### Which of the crystals that contain selenium has the wanted band gap

The task was to find a crystal with a band gap of 1.9 eV, within 0.1 eV, among 12 crystals that contain selenium. Calculations used r2SCAN-L in VASP 6.6.1, one crystal after another. Before these calculations, the structures were relaxed with HSE06+D3. Each candidate came with a known mean atomic mass, shown below.

| candidate | mean atomic mass (u) |
|---|---|
| Hf2TiSe4S2 (C2/m) | 87.2 |
| Bi6Te3Se4S2 (P-1) | 134.4 |
| AlIn3Se4 (Cm) | 85.9 |
| GeSeS (P2_1/c) | 61.2 |
| Se2C (P4_2/mnm) | 56.7 |
| GeSeS (Pc) | 61.2 |
| AlIn3Se4 (P1) | 85.9 |
| GeSe2 (P2_1/c) | 76.9 |
| Sb6Te3Se4S2 (P-1) | 99.6 |
| Bi3Sb3Te3Se4S2 (P1) | 117.0 |
| Bi4Sb2Te3Se4S2 (P-1) | 122.8 |
| BiSb5Te3Se4S2 (P1) | 105.4 |

For crystals that contain selenium, earlier data linked mean atomic mass and band gap. A higher mean atomic mass mostly came with a smaller band gap. That guided which candidate we tried.

First came BiSb5Te3Se4S2. Its band gap was 0.9 eV.

This was too low. We picked GeSeS (P2_1/c), with a lower mean atomic mass of 61.2 u. The result was 1.9 eV.

This was the crystal we were looking for. The search stopped.